## The density of CuSn (NiAs type) as a function of strain along [0001] under uniaxial stress

We searched for the strain along [0001] under uniaxial stress that brought the density of CuSn (NiAs type) to 8.619 g/cm³, to within 0.010 g/cm³, using LDA calculations in Quantum ESPRESSO. Only a fixed set of settings was available for the simulations: -2, -1, 0, +1 and +2 %.

At 0 %, the starting point, the result was 8.568 g/cm³. The value so far was too low. Since stretching a crystal usually lowers its density, the next run used −2 %, which gave 8.647 g/cm³. A linear estimate from the last two runs put the target near −1.3 %, so the run was made at −1 %, the closest setting available. It gave 8.598 g/cm³. Neither of the two neighbouring settings, −2 % and −1 %, gave a result within the tolerance, even though 8.619 g/cm³ lay between their values. The best of them was −1 %, with 8.598 g/cm³. A straight line between the two results met the target at roughly −1.4 %.